# Finding the pressure at which Zr2HfTiO8 (P-4m2) has the desired mean nearest-neighbour distance

At what pressure does the mean nearest-neighbour distance of Zr2HfTiO8 (P-4m2) reach 2.0214 Å, within 0.0005 Å? This is determined by calculations with PBEsol in VASP 6.6.1. Calculations are possible at 0, 4, 8 and 16 GPa and at no other settings.

The search begins at 0 GPa, with a result of 2.0258 Å. It is known that pressure usually brings the atoms closer together. With the current value too high, this points to 4 GPa as the next setting, which gives 2.0235 Å. A straight line through the last two runs reaches the target at about 7.7 GPa. The nearest setting available is 8 GPa, which gives 2.0212 Å. This value meets the tolerance, and no further runs are needed.